Which of 8 crystals of the Cu3Au type has a Fermi velocity of 12.665 ×10⁵ m/s, to within 0.400 ×10⁵ m/s? The Fermi velocity is obtained candidate by candidate from r2SCAN calculations in Quantum ESPRESSO. The crystal structures were relaxed beforehand with PBEsol. The mean atomic mass of each candidate is already known and is listed below.

\begin{tabular}{lr}
\hline
candidate & mean atomic mass (u) \\
\hline
Al3Ag & 47.20 \\
Ni3Si & 51.04 \\
TiCo3 & 56.17 \\
LiAl3 & 21.97 \\
NbCo3 & 67.43 \\
Al3Rh & 45.96 \\
Al3Cu & 36.12 \\
ZnAu3 & 164.07 \\
\hline
\end{tabular}

Among crystals of the Cu3Au type, a higher mean atomic mass has in earlier results mostly gone together with a lower Fermi velocity, and the selection follows this relation.

1. For the first candidate, ZnAu3, the calculation gives 10.473 ×10⁵ m/s.
2. A result below the target calls for a crystal with a lower mean atomic mass. The next candidate, NbCo3 (67.43 u), gives 2.905 ×10⁵ m/s.
3. For NbCo3, the value departs from the target rather than approaching it. The mean atomic mass thus accounts for only part of the variation, and further candidates are needed. As the result falls short of the target, the next candidate has a lower mean atomic mass. This is LiAl3, at 21.97 u, which gives 12.590 ×10⁵ m/s.

This crystal thus meets the target of 12.665 ×10⁵ m/s within the tolerance and ends the search after three runs.